The question is at which pressure the Fermi velocity of ZrRu (CsCl type) reaches 7.350 ×10⁵ m/s, within 0.020 ×10⁵ m/s. Calculations with PBEsol in the unnamed plane-wave code answer it. Runs could be performed at 0, 2, 4, 6 and 8 GPa and at no other settings.

A first calculation at 0 GPa gives 6.949 ×10⁵ m/s. The first run, at the extreme end of the available settings, gives a value below the target, so only the settings on one side remain. The next is 4 GPa, which gives 7.159 ×10⁵ m/s. A linear estimate from the last two runs puts the target near 7.6 GPa. The closest setting available is 8 GPa, which gives 7.355 ×10⁵ m/s. The search thus ends after three runs, the target of 7.350 ×10⁵ m/s being met within the tolerance.

Each run described above appears in the table below, in the order carried out.

| pressure (GPa) | mean Fermi velocity (×10⁵ m/s) |
|---|---|
| 0 | 6.949 |
| 4 | 7.159 |
| 8 | 7.355 |